## Search over strain along [110] under uniaxial stress for a chosen uniaxial stress in CaF2 (fluorite)

The uniaxial stress of CaF2 (fluorite) is to be brought to 0.99 GPa, within 0.20 GPa, by adjusting the strain along [110] under uniaxial stress. Each setting is calculated with PBEsol using Quantum ESPRESSO 7.5. Calculations are available only at the following settings: -2, -1, +1 and +2 %.

At +2 %, the first run yields 1.90 GPa.

As the result to date is too high, and because more stretching needs more tensile stress, the search moves to +1 %. This gives 0.96 GPa.

This is within the tolerance, and the search ends after two runs.